**Setting the minimum direct gap of Mg2AlAgSe4 (I-42m) by variation of biaxial strain in the (001) plane**

Target for this series: a minimum direct gap of 1.71 eV for Mg2AlAgSe4 (I-42m), within 0.01 eV, by adjusting the biaxial strain in the (001) plane. Calculations are done with PBEsol in VASP. Calculations could be carried out only at the following settings: 0, +0.8, +1.6 and +2.4 %.

A first calculation was made at 0 %. It gave 1.74 eV. Because the first run was made at the extreme setting and its result was too high, the search can proceed in one direction only. The run at +0.8 % followed and gave 1.71 eV. The target is thus met within the tolerance, and the search concludes.